### Choosing the pressure that gives GeSn2C2 (Imm2) a wanted lattice parameter b

At which pressure does the lattice parameter b of GeSn2C2 (Imm2) come to 3.001 Å, within 0.001 Å? This is answered with calculations in VASP, using rev-vdW-DF2. We can run calculations at the following settings only: 0, 0.5, 1 and 1.5 GPa.

The first run is at 0 GPa. It gives 3.006 Å. The current value is too high. From physics, pressure usually shortens the lattice parameters. The search therefore moves to 1 GPa. This run gives 2.995 Å. A straight line through the last two runs reaches the target at about 0.45 GPa. The nearest available setting is 0.5 GPa. It gives 3.000 Å. That meets the target of 3.001 Å. No further runs are needed.

The table below lists all runs described above, in the order in which they were made.

```json
[
  {"pressure (GPa)": 0, "b (Å)": 3.006},
  {"pressure (GPa)": 1, "b (Å)": 2.995},
  {"pressure (GPa)": 0.5, "b (Å)": 3.000}
]
```